Using VASP 6.6.1 at the r2SCAN level, we search for the strain along [010] under uniaxial stress at which the mean nearest-neighbour distance of SrZrO3 (Pnma) equals 2.184 Å within 0.001 Å. Runs could be performed exclusively at -3, -2, -1 and 0 %, and no intermediate settings were considered.

A first calculation is made at -2 %, giving 2.173 Å. The current value is too low. As stretching a crystal usually moves its atoms apart, the appropriate next setting is -1 %, for which the calculation returned 2.180 Å. A straight line through the last two runs reaches the target at approximately -0.4 %. The nearest available setting, 0 %, gives 2.187 Å. With the target of 2.184 Å falling between the results for -1 % and 0 %, and no further setting available between them, the search ends without a result inside the tolerance. The nearest value, 2.187 Å, is obtained for 0 %. By linear interpolation, the target would correspond to approximately -0.4 %.